The question is which of 16 crystals of space group C2/m has a maximum zone-centre phonon frequency without LO shift of 366.4 cm⁻¹, within 10.0 cm⁻¹. To answer it, the maximum zone-centre phonon frequency without LO shift is calculated with PET-OMat-S in UPET 0.3.1, one candidate after the other.

The table lists the mean nearest-neighbour distance of each candidate, taken from earlier calculations.

| candidate | mean nearest-neighbour distance (Å) |
|---|---|
| GaSbO4 | 1.929 |
| Cu3Ru | 2.505 |
| Cu5AuSn6 | 2.642 |
| CoCu2 | 2.479 |
| TiAl6Ni | 2.659 |
| CoCu | 2.453 |
| Ni5S8 | 2.264 |
| Zr2ZnAl2Ni | 2.582 |
| Pb2BiPS6 | 2.472 |
| HfTi2NbN4 | 2.143 |
| Cd4Te2SeS | 2.869 |
| Zr5HfN6 | 2.269 |
| CsCu3S2 | 2.482 |
| FeCoNi | 2.481 |
| Zn2Cu5 | 2.561 |
| FeCo4 | 2.466 |

Among crystals of space group C2/m, a larger mean nearest-neighbour distance mostly goes with a lower maximum zone-centre phonon frequency without LO shift, according to earlier results. The search uses this to choose the next candidate.

The first candidate is Cu5AuSn6, and its maximum zone-centre phonon frequency without LO shift comes out as 205.4 cm⁻¹. Since the value is too low, we turn to CoCu, with a smaller mean nearest-neighbour distance of 2.453 Å. The result is 276.3 cm⁻¹. A linear estimate based on the last two results points to a mean nearest-neighbour distance of about 2.213 Å, and Ni5S8, the nearest remaining candidate at 2.264 Å, yields 358.9 cm⁻¹. This crystal is the one that was looked for, and the search ends here.